**Picking a crystal from crystals of four elements by its minimum direct gap**

Among 14 crystals of four elements, we look for one with a minimum direct gap of 0.74 eV, to within 0.10 eV. Calculations use WC in SIESTA, one candidate per run.

The table below gives the known mean atomic mass of every candidate.

| candidate | structure | mean atomic mass (u) |
|---|---|---|
| ZnCdTeSe | R3m | 96.1 |
| MgPbTeSe | P3m1 | 109.5 |
| Ba2ZrSnO6 | Fm-3m | 58.1 |
| AlCdS2Cl | P2/m | 47.8 |
| MgSnTeSe | R3m | 87.4 |
| LaScAl2O6 | P3m1 | 33.4 |
| Cs2AgAsBr6 | Fm-3m | 92.8 |
| ZrTiPb2O6 | P4/mmm | 64.9 |
| Hf2TiSnO8 | I-42m | 54.3 |
| Ga3SbAsP | Imm2 | 72.8 |
| ZnHgSeS | P3m1 | 94.3 |
| AlGa3As3P | Cm | 61.5 |
| Sc2AlInO6 | R3 | 32.8 |
| BaCaTi2O6 | Fm-3m | 36.9 |

The choice is guided by earlier results for crystals of four elements, where a higher mean atomic mass mostly went along with a smaller minimum direct gap. First up is LaScAl2O6, which gives 2.97 eV. The last value is too high. A higher mean atomic mass points to MgSnTeSe, at 87.4 u, which gives 0.70 eV. That matches the target within the tolerance. This crystal is the one we were looking for.